Screening crystals that contain nitrogen by band gap

The task: among 16 crystals that contain nitrogen, find one with a band gap of 1.42 eV, within 0.10 eV. Each candidate takes an r2SCAN+rVV10 calculation in VASP, run one after another. The structures themselves were relaxed with PBEsol, not with the method used for the values.

The mean atomic mass of every candidate is already known:

```
candidate,mean atomic mass (u)
Ga3AlN4 (P3m1),36.52
AlBN2 (Pmn2_1),16.45
Zr2Hf2C3N (R-3m),73.68
Ca3BiN (Pm-3m),68.64
HfNbN2 (P-6m2),74.85
YAlGaN3 (Cc),37.94
HfNb2VN4 (P2/m),58.91
YSc3InN5 (R3m),40.86
NbMoN2 (Pmm2),54.22
Sc4AlGaIn2N8 (Cm),38.64
Al6GaInN8 (Pm),28.66
Ti2SiGeN4O2 (P1),28.45
InBN2 (Pmn2_1),38.41
B4AsPN2 (P1),22.14
AlGa2BAs2N2 (Pm),44.39
TiAlN2 (P3m1),25.72
```

We can use a trend from earlier results: in crystals that contain nitrogen, a higher mean atomic mass usually comes with a smaller band gap.

The first candidate is HfNb2VN4, with a band gap of 0.00 eV. Since the value is too low, the next candidate has a lower mean atomic mass: AlGa2BAs2N2 with 44.39 u, giving 0.00 eV. Too low. We pick a crystal with a lower mean atomic mass, Ti2SiGeN4O2 (28.45 u), and get 2.84 eV. From the last two results, a linear estimate gives a mean atomic mass of about 36.42 u. We take Ga3AlN4, the nearest remaining crystal at 36.52 u, and get 2.76 eV. To come down, we choose YSc3InN5, whose mean atomic mass is higher, at 40.86 u. Its result is 0.86 eV. A straight line through the last two results puts the target at a mean atomic mass of about 39.58 u. Of the crystals left, Sc4AlGaIn2N8 (38.64 u) comes nearest, and it gives 1.41 eV. That is close enough to the target of 1.42 eV, so this crystal is the answer.